# Finding the right pressure for a chosen lattice parameter b in Ni3Cu3Sn2 (Pm)

The goal is a lattice parameter b of 4.2584 Å for Ni3Cu3Sn2 (Pm), give or take 0.0030 Å. The question is what pressure gets there. We use revPBE calculations in SIESTA 5.4.2 to find out. Runs were possible at a fixed set of settings only. These were 0, 3, 6 and 9 GPa.

A first calculation at 0 GPa gives 4.3249 Å. It is known that pressure usually shortens the lattice parameters. With the value too high, the search turns to 3 GPa. The result there is 4.3000 Å. A linear estimate puts the target at roughly 8.0 GPa. We try 9 GPa, the nearest setting, and get 4.2565 Å. The value is within the tolerance. No further runs are needed.